# Thickness of a film with (11-20) faces as a control on the band gap of Li2HCl (R-3m)

Our target is a band gap of 4.254 eV for Li2HCl (R-3m), within 0.020 eV. We vary the thickness of a film with (11-20) faces and calculate each setting with r2SCAN in the unnamed plane-wave code. We restrict the search to 5, 8.3, 11.6 and 15 Å, since these are the only settings at which a run is possible.

At 5 Å, our first run yields 4.011 eV. Our first choice is the setting at one end of the range, and the result is too low. Only one side is left to search. We continue with 8.3 Å, which gives 4.169 eV. The value approaches the target but does not reach it. At 15 Å, further along, we get 4.332 eV. The target lies between the results at 8.3 Å and 15 Å, so we run next at 11.6 Å, between the two. It gives 4.255 eV. We are now within the tolerance, so no further run is needed. The search takes four runs in total.